Finding the strain along [010] under uniaxial stress that gives In4As2PN (Pm) a desired transverse strain

At which strain along [010] under uniaxial stress does the transverse strain of In4As2PN (Pm) come to -0.374 %, within a tolerance of 0.070 %? To answer this, a series of PET-OMAD-S calculations was run in UPET 0.3.1. Calculations are available only at -2.4, -1.2, +1.2 and +2.4 %, so the answer can be given only in terms of these settings.

The first run, at +2.4 %, gives -0.690 %.

It is established that a crystal that is stretched in one direction usually shrinks across it. As the value found up to this point is too low, the search continued at +1.2 %, where the calculation gave -0.342 %. No further calculation is required, as this result already lies within the tolerance.